## Selection of a crystal with a specified effective hole mass from crystals that contain aluminium

The question addressed was which of 9 crystals that contain aluminium attains an effective hole mass of 1.8 mₑ, within 0.1 mₑ. The effective hole mass was calculated successively for single candidates, using LDA with Quantum ESPRESSO. Prior to these calculations, the structures were relaxed with PBEsol. Values of band gap from earlier calculations are collected below for all candidates.

| candidate | structure | band gap (eV) |
|---|---|---|
| Sc2AlN3 | R3 | 1.27 |
| Al2GaInO6 | R3 | 3.18 |
| AlIn2N3 | R3 | 0.63 |
| Zn2AlInP2S2 | R3m | 0.81 |
| Li3Al2GaO6 | C2/m | 5.20 |
| Al3InO6 | R3 | 3.61 |
| AlGaIn2O6 | P-6m2 | 1.79 |
| AlGa2P3 | Imm2 | 1.47 |
| ZnAlPS | R3m | 1.86 |

For crystals that contain aluminium, it was found earlier that the effective hole mass is mostly larger where the band gap is larger. This trend is used in selecting candidates.

1. A first calculation for Zn2AlInP2S2 gave 0.3 mₑ.
2. Since the last result was too low, a candidate with a larger band gap was taken. For Al3InO6 (3.61 eV), 2.1 mₑ was obtained.
3. A linear estimate from the last two results placed the target at a band gap of about 3.14 eV. The nearest candidate left was Al2GaInO6 (3.18 eV), which gave 1.8 mₑ.

This crystal is therefore the one that was sought, and the search is ended.